The question is at which strain along [100] under uniaxial stress the density of TaW (P2/m) reaches 18.01 g/cm³, within 0.01 g/cm³. Calculations with EAM in LAMMPS 22 Jul 2025 answer it. Runs are possible only at the following settings: -0.5, 0, +0.5 and +1 %.

The first setting is +0.5 %. It yields 17.97 g/cm³. Status: the value is too low. Known relation: stretching a crystal usually lowers its density. Next setting: 0 %. Result: 18.00 g/cm³. This value is within the tolerance around the target of 18.01 g/cm³. The search is complete after two runs.